The question here is the pressure at which AlIn2SbAs2 (P3m1) attains a maximum zone-centre phonon frequency without LO shift of 344.8 cm⁻¹, within 2.0 cm⁻¹, and it is answered by calculations with PBE in CP2K. Runs could be performed at 0, 2, 4 and 6 GPa and at no other settings.

A first calculation at 0 GPa gives 331.8 cm⁻¹.
With the first run placed at the extreme end of the range and its result too low, the search could only move in one direction. 4 GPa was therefore tried next, giving 355.3 cm⁻¹.
On a straight line through the two latest results, the target falls at about 2.2 GPa, and the run at 2 GPa, the nearest available setting, gives 344.4 cm⁻¹.
That result is within the tolerance, and no further runs were needed.